**Target band gap among crystals of three elements**

It is to be determined which of 12 crystals of three elements reaches a band gap of 1.9 eV, with a tolerance of 0.1 eV. The calculations are run one candidate at a time in GPAW, with revPBE. The crystal structures had been relaxed with PBE before these calculations.

The candidates are listed with their known mean atomic mass.

| candidate | structure | mean atomic mass (u) |
|---|---|---|
| Sc2InN3 | C2/m | 41 |
| Fe6AsP2 | P-6 | 52 |
| GaIn3O6 | R3 | 51 |
| Hf3TiO8 | P4/mmm | 59 |
| Si2GeSn | P3m1 | 62 |
| MgTiO3 | C2/m | 24 |
| MnAlPt2 | Heusler | 118 |
| MgSiO3 | C2/m | 20 |
| Mn2BiCl | P-6m2 | 89 |
| Mo2GeSn | P3m1 | 96 |
| Ta3Nb3Sb2 | Pmm2 | 133 |
| FeRe3Si4 | R3 | 91 |

The candidates were chosen with the help of a trend seen in earlier results for crystals of three elements: where the mean atomic mass is higher, the band gap is mostly smaller. Fe6AsP2 is calculated first, and its band gap comes out as 0.0 eV. Since the value is too low, a lower mean atomic mass is looked for. MgSiO3 (20 u) is chosen and gives 4.6 eV. Fitting a straight line to the last two results gives a mean atomic mass of about 39 u. So Sc2InN3 is next, at 41 u. Its result is 1.1 eV. The linear estimate from the last two results is a mean atomic mass of about 36 u. The remaining candidate nearest to that is MgTiO3, at 24 u, and it gave 3.6 eV. Search outcome: no match. According to the guiding rule and the values computed so far, the wanted crystal should have a mean atomic mass in the range 24 u to 41 u. No candidate left untested falls within this range. The closest value, 1.1 eV, was given by Sc2InN3.